For Cu2SeS (P3m1), we search for the biaxial strain in the (0001) plane that brings the density to 5.475 g/cm³. A result within 0.010 g/cm³ counts as a match. The method is LDA, and the program is SIESTA. The runs are limited to -1, 0, +1 and +2 %.

At 0 %, the first run gives 5.628 g/cm³.

It is known that stretching a crystal usually lowers its density. The current value is too high, so the next setting was +2 %. This run gave 5.470 g/cm³. That is close enough to the target of 5.475 g/cm³. The search stops here.